The question was at which pressure the mean nearest-neighbour distance of B2PN (P3m1) came to 1.690 Å, within 0.001 Å. This was answered by PET-OMat-S calculations in UPET. Settings available for the runs: 0, 1.5, 3 and 4.5 GPa. Nothing in between could be run.

The first run, at 0 GPa, gave 1.700 Å. Result too high. Because pressure usually brings the atoms closer together, the search moved to 3 GPa, which returned 1.693 Å.

Fitting a straight line to the last two runs gave about 4.3 GPa. The closest setting on hand, 4.5 GPa, was run next and gave 1.690 Å. This result was close enough to the target of 1.690 Å, within the tolerance, and the search was finished.